We run VASP with PBE+D3(BJ) on TeSe11 (C2) and change the biaxial strain in the (001) plane until the band gap lands on 0.54 eV, within 0.02 eV. The runs are limited to -1.2, 0, +1.2 and +2.4 %, and nothing in between.

The first run, at 0 %, gives 0.34 eV. That lands below the target. To see which way to go, we run a second time at +1.2 % and get 0.44 eV. The linear estimate from the last two runs puts the target at about +2.4 %. So we go to +2.4 %, the nearest setting we have, which gives 0.54 eV. We are within the tolerance now, so we can stop. In total it takes three runs.

The table below lists every run from above, in the order we ran them.

| strain (%) | band gap (eV) |
|---|---|
| 0 | 0.34 |
| 1.2 | 0.44 |
| 2.4 | 0.54 |